I looked for a surface energy of 0.397 J/m², within 0.040 J/m², among 10 films with (11-20) faces. Each candidate was calculated in turn, using CHGNet 0.3.0+D3(BJ) in the chgnet package.

Earlier calculations give the mean nearest-neighbour distance for each candidate:

| candidate | crystal structure | film | mean nearest-neighbour distance (Å) |
|---|---|---|---|
| Ga3AlAs4(11-20) | P3m1 | 6.1 Å | 2.437 |
| K2BrCl(11-20) | R-3m | 6.9 Å | 3.131 |
| MgZnO2(11-20) | R-3m | 6.1 Å | 2.003 |
| MgZnTe2(11-20) | R3m | 6.6 Å | 2.633 |
| InP(11-20) | wurtzite | 8.3 Å | 2.507 |
| Zn2SeS(11-20) | R3m | 7.9 Å | 2.325 |
| LiCoO2(11-20) | R-3m | 5.7 Å | 1.894 |
| Al2GaAsP2(11-20) | P3m1 | 7.9 Å | 2.345 |
| CdZnS2(11-20) | P3m1 | 8.0 Å | 2.349 |
| LiAgCl2(11-20) | R3m | 6.0 Å | 2.357 |

Among films with (11-20) faces, a larger mean nearest-neighbour distance mostly goes with a lower surface energy. That guides the choice here.

I started with K2BrCl(11-20), which gave 0.339 J/m².

That falls short. A crystal with a smaller mean nearest-neighbour distance should help, so I ran MgZnTe2(11-20), whose mean nearest-neighbour distance is 2.633 Å. It gave 0.344 J/m².

That is too low, so I picked a crystal with a smaller mean nearest-neighbour distance: InP(11-20), at 2.507 Å. It gave 0.386 J/m².

InP(11-20) hits the target at 0.386 J/m², after three runs.